The question is which biaxial strain in the (100) plane brings the density of Sc3AlN4 (Pmmm) to 4.259 g/cm³ within 0.007 g/cm³. It is answered by runs with r2SCAN in VASP 6.6.1. Results can be obtained at -0.75, 0, +0.75 and +1.5 % only.

The search begins at 0 %, which gives 4.211 g/cm³.

So far the value is too low. It is known that stretching a crystal usually lowers its density. This points to −0.75 % as the next setting. The result is 4.261 g/cm³. This lies within the tolerance. The search ends after two runs.